Target for Li4In2CoCu (R3m): a volume per atom of 14.96 Å³, within 0.02 Å³. I vary the biaxial strain in the (11-20) plane and calculate each setting with PBEsol in the unnamed plane-wave code. Runs are possible at -0.75, 0, +0.75 and +1.5 % only, so I have to work with those points.

At 0 % the first run gives 14.65 Å³. The value so far is too low. Since stretching a crystal usually gives it more volume, I moved to +0.75 %, which gives 14.80 Å³. Taking the last two points as a straight line puts the target at roughly +1.55 %, so I go to +1.5 %, the nearest setting. It gives 14.95 Å³. The result matches the target of 14.96 Å³ closely enough, so I end the search.